**Searching over the biaxial strain in the (010) plane for a chosen volume per atom of CoNi3Si8 (C2/m)**

The question is at which biaxial strain in the (010) plane the volume per atom of CoNi3Si8 (C2/m) reaches 13.459 Å³, within 0.020 Å³. I answered it with calculations using PBE in SIESTA. Settings other than -0.75, 0, +0.75 and +1.5 % could not be run, so only those values are covered.

A first run at 0 % yields 13.329 Å³.

The value so far is too low. Since stretching a crystal usually gives it more volume, the next setting to try is +1.5 %, which gave 13.576 Å³.

Linearly, the last two runs point to about +0.79 %. I used +0.75 %, the nearest setting, and got 13.454 Å³.

With that, the target is met within tolerance and no further runs are needed.

The full list of runs, kept in the order they were carried out, is below.

\begin{tabular}{lr}
\hline
strain (\%) & volume per atom (Å³) \\
\hline
0 & 13.329 \\
1.5 & 13.576 \\
0.75 & 13.454 \\
\hline
\end{tabular}